## Crystals that contain cobalt: selection by net spin moment per atom

Goal: among 16 crystals that contain cobalt, find one with a net spin moment per atom of 0.89 μB, within 0.07 μB. Net spin moment per atom is calculated one candidate at a time with optB88-vdW in SIESTA 5.4.2. These calculations start from structures relaxed with PBE.

Density of states near the Fermi level of the candidates, from earlier calculations:

```
candidate             DOS within 0.2 eV of the Fermi level (states/eV per atom)
Co3HgC (Pm-3m)                                                             1.09
Co2Cu3 (R-3m)                                                              0.91
Co2Ni2PdPt3 (Pmm2)                                                         1.46
CoRu3Si4 (Pm)                                                              0.63
CoPd (R-3m)                                                                1.16
Al2CoRh (P4/mmm)                                                           0.38
Co2RhRu (P4/mmm)                                                           1.35
TiCo2Ag (P-6m2)                                                            0.86
Fe7Co (Cmmm)                                                               0.91
AlCoRuSn (P4mm)                                                            0.41
Sc2CoRuO6 (C2/m)                                                           0.42
Co3Ni4Ag (P2/m)                                                            1.33
MnFeCo2 (Cmm2)                                                             1.38
AlCoRuGe (P4mm)                                                            0.41
CoPt (R-3m)                                                                1.12
Zr2CoNi2RuSi4 (C222)                                                       0.53
```

The choice follows a trend seen before in crystals that contain cobalt. A higher density of states near the Fermi level there mostly means a larger net spin moment per atom.

Zr2CoNi2RuSi4 is run first and gives 0.05 μB. Result too low. Next candidate Co3HgC, density of states near the Fermi level 1.09 states/eV per atom, higher than before. Result 0.22 μB. The result is below target, so Co2Ni2PdPt3, with a higher density of states near the Fermi level of 1.46 states/eV per atom, is next. It gives 0.84 μB. Match found after three runs: this is the crystal that was sought.